Task: find the pressure at which the lattice parameter c of Al2SbP (R3m) reaches 19.6995 Å, within 0.0300 Å. We answer this with r2SCAN calculations in VASP. You can run the calculation at 0, 2, 4 and 8 GPa, but at no other setting.

The first run is at 0 GPa. It gives 20.2752 Å.

So far the result is too high. We use a known fact here: pressure usually shortens the lattice parameters. This points to 2 GPa, which gives 20.1020 Å.

A linear estimate from the last two runs gives about 6.6 GPa. The nearest setting available is 8 GPa. There we get 19.6838 Å.

This lies within the tolerance. The search took three runs.